For HgS (zinc blende), the bulk modulus is to be brought to 57.75 GPa within 0.40 GPa by choosing the share of S replaced by Se. Runs use PBEsol in VASP 6.6.1. The available settings are 0, 25, 50, 75 and 100 %, and no others.

The search begins at 0 %, which gives 60.27 GPa. Since the first run sat at the edge of the available settings and its value was too high, the remaining settings all lie on one side. Of these, 50 % is tried next and gives 55.45 GPa. Drawing a straight line through the last two results puts the target near 26 %. At 25 %, the nearest available, the value is 57.71 GPa. That is within the tolerance, so the search ends here.